Target lattice parameter a for Zr3Al (Cu3Au type): search over pressure

Task: find the pressure at which the lattice parameter a of Zr3Al (Cu3Au type) reaches 4.366 Å, within 0.006 Å. Each run calculates the lattice parameter a with PBE in VASP. Each run must use one of the following settings: 0, 2, 4, 6 and 8 GPa.

Starting at 0 GPa, the result is 4.381 Å. The value is too high, and pressure usually shortens the lattice parameters. The next setting is therefore 4 GPa, with a result of 4.327 Å.

The last two runs give a linear estimate of about 1.1 GPa, so the next run is at 2 GPa, the nearest available setting. It gives 4.353 Å. The results for 0 GPa and 2 GPa bracket 4.366 Å, and no setting lies between them. Both miss the tolerance. 2 GPa is the closer, at 4.353 Å. A straight line through the two results crosses the target at about 1.1 GPa.